Our target is a volume per atom of 13.76 Å³ for Nb2O5 (C2/m), within 0.04 Å³. We vary the biaxial strain in the (010) plane and calculate each setting with PBEsol in VASP. Runs are available at -2, -1, 0, +1 and +2 % and at no other setting, so the answer must be one of these.

We start with -1 % and obtain 13.69 Å³.

The last value is too low, and stretching a crystal usually gives it more volume. So we step to +1 %, where the calculation returns 14.04 Å³.

The target lies between the results at -1 % and +1 %, so we run next at 0 %, between the two. It gives 13.87 Å³.

We find no setting within the tolerance. The results for -1 % and 0 % enclose the target, 13.76 Å³, and -1 % lies closest at 13.69 Å³. Drawing a straight line between the two, we estimate the target at about -0.6 %.